Density among crystals of space group P6_3/mmc

We look among 9 crystals of space group P6_3/mmc for one with a density of 5.921 g/cm³, within 0.200 g/cm³. Each candidate is calculated separately with r2SCAN in GPAW 26.7.0.

The mean atomic mass is already known for every candidate and is listed below.

| candidate | mean atomic mass (u) |
|---|---|
| Ti3SnC2 | 47.7 |
| Ga3Ge | 70.4 |
| GaInO3 | 46.5 |
| K3Bi | 81.6 |
| MgAlAu2 | 111.3 |
| WP2 | 81.9 |
| LiAlO2 | 16.5 |
| AgCl | 71.7 |
| RbAuTe | 136.7 |

In earlier work on crystals of space group P6_3/mmc, crystals with a higher mean atomic mass mostly had a higher density. We rely on this trend, within crystals of space group P6_3/mmc, to pick the next candidate.

1. We start with Ga3Ge and obtain 6.470 g/cm³.
2. The value exceeds the target, so Ti3SnC2, with a lower mean atomic mass of 47.7 u, comes next and gives 5.968 g/cm³.

This crystal matches the target of 5.921 g/cm³, and the search ends after two runs.